**Crystals that contain scandium: which one has the wanted Young's modulus**

This search covers 10 crystals that contain scandium. The goal is a Young's modulus of 45 GPa, within 10 GPa. Each candidate is calculated in turn with PET-OMat-S in UPET.

For reference, the table gives the formation energy of all candidates. The numbers are from earlier calculations.

```
candidate           formation energy (eV/atom)
Ba4Y2ScAlSe10 (Cm)                      −1.816
Sc6GaInN8 (Immm)                        −1.412
Sc2ZrN3 (P-3m1)                         −1.956
Sc3HfRu8 (R3m)                          −0.339
Sc4AlInOs2 (Pmmm)                       −0.510
ScZr2N3 (Immm)                          −1.902
ScGa3C3 (P6_3/mmc)                       0.077
Y2Sc3N5 (I4/mmm)                        −1.842
Y4MgScRh2 (R-3m)                        −0.291
Y2Sc4GaN7 (R3m)                         −1.587
```

The choice of candidate relies on earlier results for crystals that contain scandium. In those results, the Young's modulus is mostly lower where the formation energy is higher.

The search starts with Sc2ZrN3. The result is 373 GPa.

The last result is too high. A higher formation energy should help, so Y4MgScRh2 (−0.291 eV/atom) is calculated. It gives 45 GPa.

The search is complete after two runs. This crystal meets the target.